At which biaxial strain in the (010) plane does the band gap of NaHO (P2_1/m) reach 3.200 eV, within 0.009 eV? Calculations with PW91 in GPAW answer this. Relaxation of the structures had been done with PBEsol ahead of these runs. Sampling is restricted to 0, +0.75, +1.5 and +2.25 %, with nothing in between.

Starting at +2.25 % yields 3.005 eV. A first run at the outermost setting fell short, giving a value that was too low. Settings on the opposite side are all that remain. At +1.5 %, the result is 3.068 eV.

Following a straight line through the last two runs leads to about −0.07 %. At 0 %, nearest to that, the result is 3.195 eV. This falls within the tolerance, so the search for 3.200 eV ends with three runs.